Among 12 films with (100) faces, we look for one with an ionisation energy of 8.846 eV, within 0.100 eV. We calculate candidates one by one with PBE0@PBE in GPAW 26.7.0. The calculations start from crystal structures that PBEsol has already relaxed.

The next table collects the band gap for each candidate, as found in earlier calculations.

```
candidate         crystal structure                    film  band gap (eV)
Si2Ge2PN3O2(100)                  –  10 Å, P at the surface            3.7
Zn3SeS2(100)                   Imm2                   3.9 Å            4.6
KLiZnS2(100)                  I-4m2                   3.9 Å            4.4
ZrO2(100)                    P2_1/c                   5.1 Å            5.9
BaHfTe3(100)                   Pnma                   4.0 Å            1.9
SrCaO4(100)                    I422                   7.3 Å            4.6
Ga5SbAs4(100)                  Imm2                   8.2 Å            2.1
Al2GaP2N(100)                  Imm2                   7.2 Å            2.2
GaPO4(100)                      I-4                   7.4 Å            5.9
TeSe5(100)                       C2                   5.3 Å            1.5
HfMoO5(100)                  Pmn2_1                   3.8 Å            4.9
RbAsC2N2(100)                     –  9 Å, As at the surface            3.9
```

Earlier results for films with (100) faces show that those with a larger band gap mostly have a higher ionisation energy. We use this to guide the choice.

First we calculate RbAsC2N2(100), which gives an ionisation energy of 5.471 eV. Since the value lies below the target, we move to a larger band gap and take ZrO2(100), at 5.9 eV. It yields 8.896 eV. The result lies within the tolerance of the target, which makes this the crystal we seek.